## Sifting through crystals of four elements for a given maximum zone-centre phonon frequency without LO shift

The search here runs through 9 crystals of four elements, looking for a maximum zone-centre phonon frequency without LO shift of 832.05 cm⁻¹ within 20.00 cm⁻¹. Each candidate is calculated in turn with PET-OMat-S, using UPET 0.3.1.

For every candidate, the volume per atom is known from previous calculations:

| candidate | volume per atom (Å³) |
|---|---|
| Nb2Cr2CN (P4mm) | 11.578 |
| HfWN2O2 (Pc) | 11.148 |
| FeCuBC (Amm2) | 8.468 |
| TiNb2Cu6Pt (P4mm) | 13.991 |
| ZrCrMoN3 (Imm2) | 10.450 |
| Nb2FeCoS2 (Pm) | 15.112 |
| InCuAu2Sn4 (P2/m) | 24.306 |
| AlIn2Cu3O6 (C2/m) | 12.768 |
| TaGe2Pb2C (P3m1) | 23.370 |

Guided by earlier results for crystals of four elements, the search relies on the finding that those with a larger volume per atom mostly show a lower maximum zone-centre phonon frequency without LO shift.

To begin, AlIn2Cu3O6 is calculated. Its maximum zone-centre phonon frequency without LO shift is 668.35 cm⁻¹. Since the value is below the target, FeCuBC follows, its volume per atom of 8.468 Å³ being smaller. It returns 981.54 cm⁻¹. A straight line through the last two results puts the target at a volume per atom of about 10.520 Å³. Of the candidates left, ZrCrMoN3 comes nearest (10.450 Å³), and it gives 834.53 cm⁻¹. This crystal fits, and the search ends here.